We look for the biaxial strain in the (0001) plane at which Si (P6_3/mmc) has a volume per atom of 20.75 Å³, within 0.05 Å³, using PBE calculations in ABINIT 10.8.3. Calculations are available only at the following settings: 0, +1, +2 and +3 %.

The search begins at 0 %, with a result of 20.43 Å³.

So far the result is too low. It is known that stretching a crystal usually gives it more volume. The search therefore continues with +2 % and obtains 21.13 Å³.

The last two runs, joined by a straight line, point to about +0.9 %. The run at +1 %, the nearest setting, gives 20.78 Å³.

That falls within the tolerance, which ends the search. It took three runs in total.

The table below lists every run described above, in the order in which it was made.

```
strain (%)  volume per atom (Å³)
0                          20.43
2                          21.13
1                          20.78
```